Our goal was a band gap of 4.356 eV, within 0.020 eV, for CsI (rock salt). The question was which biaxial strain in the (001) plane gave this, and we found out by calculation with LAK in VASP 6.6.1. We restricted ourselves to -3, -1.5, 0, +1.5 and +3 %, because no calculations could be carried out at any other setting.

The first run, at 0 %, gave 4.215 eV.

The result was too low. With only one point we could not know which way to go, so a second run at -3 % followed. It gave 4.353 eV.

This was within the tolerance, so the search stopped here.